Using PBE in FLEUR, the net spin moment per atom is calculated for candidates from 12 crystals of space group P4/mmm in turn until one lies within 0.060 μB of 1.582 μB. Geometries come from a prior relaxation with LDA. Earlier calculations provide the density of states near the Fermi level of all candidates. They are collected in the table below.

| candidate | DOS within 0.2 eV of the Fermi level (states/eV per atom) |
|---|---|
| TiMnPb2O6 | 0.12 |
| Fe2Ni4SiGe | 1.08 |
| MnFe3 | 0.99 |
| MnAl2Ni | 0.42 |
| Fe2CoNi | 1.13 |
| FePd | 0.58 |
| FeCo2Ni | 0.93 |
| Mn6ZnGeC2 | 0.72 |
| Fe2Pd4SiGe | 0.93 |
| MnFeNi6 | 0.73 |
| MnIr | 0.92 |
| In2CoNi | 0.54 |

The choice is guided by earlier results for crystals of space group P4/mmm: a larger net spin moment per atom is mostly found where the density of states near the Fermi level is higher.

1. In2CoNi is calculated first and gives 0.148 μB.
2. The value falls short of the target, so the search moves to a higher density of states near the Fermi level. Fe2CoNi, at 1.13 states/eV per atom, gives 1.915 μB.
3. On a linear estimate, the target corresponds to a density of states near the Fermi level of about 1.02 states/eV per atom. Among the candidates not yet tried, MnFe3 is closest with 0.99 states/eV per atom. Its result is 1.740 μB.
4. Joining the two most recent results by a straight line indicates a density of states near the Fermi level of about 0.86 states/eV per atom. Among those left, MnIr (0.92 states/eV per atom) lies nearest and gives 0.524 μB.
5. Since the value is below the target, a crystal with a higher density of states near the Fermi level is chosen next. This is FeCo2Ni (0.93 states/eV per atom), which gives 1.530 μB.

The value falls inside the tolerance. This is the crystal the search was for.